The question is this. Which of 8 crystals that contain calcium has a degree of spin polarisation near the Fermi level of 28.2 %, within 1.0 %? The degree of spin polarisation near the Fermi level is calculated for one candidate at a time, with r2SCAN in the unnamed plane-wave code.

Below, the candidates appear with their known mean atomic mass.

| candidate | mean atomic mass (u) |
|---|---|
| CaRh2O6 (P-31m) | 37.99 |
| KCa2OsO6 (Fm-3m) | 40.55 |
| Ca2CuOsO6 (Fm-3m) | 42.99 |
| CaRuO3 (cubic perovskite) | 37.83 |
| Ca2Cr2O5 (P4/mmm) | 29.35 |
| Ca2LiRuO6 (I4/m) | 28.42 |
| Ca2TiRuO6 (P4/mmm) | 32.51 |
| NaCa2OsO6 (Fm-3m) | 38.94 |

The choice is guided by a trend. For crystals that contain calcium, those with a higher mean atomic mass mostly show a lower degree of spin polarisation near the Fermi level.

1. We begin with CaRuO3. The result is 71.5 %.
2. The result lies above the target. We therefore turn to a crystal with a higher mean atomic mass: Ca2CuOsO6, at 42.99 u. Its value is 28.7 %.

This is the crystal we were looking for.